**Adjustment of pressure toward a set volume per atom for NbAlRu2 (Heusler)**

At which pressure does the volume per atom of NbAlRu2 (Heusler) come to 14.10 Å³, within 0.01 Å³? This was answered with PBEsol calculations in VASP. Runs were possible only at 0, 1.5, 3 and 4.5 GPa.

At 0 GPa, the first run gave 14.35 Å³. It is known that pressure lowers the volume per atom. Because the current value was too high, 1.5 GPa was chosen next. It gave 14.27 Å³. The last two results, joined by a straight line, pointed to about 4.7 GPa. The nearest setting was 4.5 GPa, which gave 14.10 Å³. The search stopped at 4.5 GPa, where the result of 14.10 Å³ met the target.

Below is the full sequence of runs, given in the order they were performed.

```
pressure (GPa)  volume per atom (Å³)
0                              14.35
1.5                            14.27
4.5                            14.10
```